The band gap of PbTe (rock salt) is to be brought to 0.583 eV, within 0.005 eV, by choosing the pressure. Calculations use PBEsol in VASP 6.6.1. Only the settings 0, 0.5, 1, 1.5 and 2 GPa are available for calculation.

At 1 GPa, the first run yields 0.603 eV. This is above the target. Since one run gives no direction, a second is made at 0.5 GPa. The result is 0.626 eV. A linear estimate gives about 1.43 GPa. The nearest setting that can be used is 1.5 GPa. It gives 0.580 eV. This result matches the target of 0.583 eV within the tolerance. The search ends here, after three runs.

All runs described above are collected in the following table in chronological order.

```
pressure (GPa)	band gap (eV)
1	0.603
0.5	0.626
1.5	0.580
```